The question was which of 12 selenium-doped crystals would reach a change in volume per atom of 0.5 %, to within 0.1 %. To answer it, the change in volume per atom was calculated for one candidate after another with PET-OMat-S, using UPET. For each candidate, the distance to the site's neighbours was known from earlier calculations. The values were as follows.

| candidate | crystal structure | defect | mean distance to neighbours (Å) |
|---|---|---|---|
| PdS | P4_2/m | Se-doped, cell of 32 atoms | 2.4479 |
| Al5BiSb4 | I-4m2 | Se-doped, cell of 50 atoms | 2.6354 |
| AlN | wurtzite | Se-doped, cell of 48 atoms | 2.3062 |
| Ga2AsN | P3m1 | Se-doped, cell of 32 atoms | 2.4853 |
| YN | rock salt | Se-doped, cell of 54 atoms | 2.6643 |
| Al5GaP6 | Pm | Se-doped, cell of 24 atoms | 2.5319 |
| ZnSnO3 | R-3 | Se-doped, cell of 40 atoms | 2.5005 |
| GaP | wurtzite | Se-doped, cell of 48 atoms | 2.5627 |
| GaIn3P4 | Amm2 | Se-doped, +2.25% biaxial strain in the (001) plane, cell of 32 atoms | 2.7237 |
| Cu2AgPS4 | Pmn2_1 | Se-doped, cell of 32 atoms | 2.4337 |
| ZnCN2 | I-42d | Se-doped, cell of 32 atoms | 1.7793 |
| AlP | zinc blende | Se-doped, cell of 32 atoms | 2.5342 |

For selenium-doped crystals, earlier results had shown that a larger distance to the site's neighbours mostly went with a smaller change in volume per atom. The next candidate was chosen with this in mind. The search began with Se-doped Ga2AsN. Its change in volume per atom came out as 1.0 %. Since the result was above the target, I moved to a larger distance to the site's neighbours and took Se-doped AlP (2.5342 Å). This gave 0.5 %. The result was within the tolerance, so this crystal was the one looked for.